For SnO2 (rutile), at which biaxial strain in the (001) plane does the band gap come to 0.90 eV within 0.01 eV? This is settled by PBEsol calculations in Quantum ESPRESSO. Only -0.75, 0, +0.75 and +1.5 % are on offer as run settings.

Starting at +1.5 %, the result is 0.71 eV. As the opening run used the end-most setting and the result was too low, the search can only go one way from here. 0 % gave 0.84 eV. On a straight line through the last two results, the target would lie at about −0.69 %. The nearest setting to hand is −0.75 %. It gives 0.90 eV. Inside the tolerance, so no further runs are needed. Three runs in all.